Calculations with PBE in SIESTA 5.4.2 are performed on one candidate at a time to find which of 8 crystals that contain copper has a maximum zone-centre phonon frequency without LO shift of 180 cm⁻¹, within 7 cm⁻¹.

As a starting point, the mean nearest-neighbour distance of each candidate, as determined in earlier calculations, is shown below.

<table>
<tr><th>candidate</th><th>mean nearest-neighbour distance (Å)</th></tr>
<tr><td>CuRu (P4/mmm)</td><td>2.558</td></tr>
<tr><td>CuIr (P4/mmm)</td><td>2.665</td></tr>
<tr><td>Mg3Cu2O5 (I4/mmm)</td><td>2.116</td></tr>
<tr><td>AlCu (Pmmn)</td><td>2.542</td></tr>
<tr><td>Cu3Pt (Cu3Au type)</td><td>2.633</td></tr>
<tr><td>CdCu (Fd-3m)</td><td>2.758</td></tr>
<tr><td>Hf2Cu (I4/mmm)</td><td>2.839</td></tr>
<tr><td>Cu2AgPt (P4/mmm)</td><td>2.647</td></tr>
</table>

In earlier results for crystals that contain copper, crystals with a larger mean nearest-neighbour distance were mostly found to have a lower maximum zone-centre phonon frequency without LO shift, and this was taken into account in choosing the next candidate. A value of 249 cm⁻¹ is found for the first candidate, CuIr. The result lies above the target. Accordingly, CdCu, whose mean nearest-neighbour distance of 2.758 Å is larger, is calculated next and gives 179 cm⁻¹. The target of 180 cm⁻¹ is reached within the tolerance, and the search was completed after two runs with this crystal.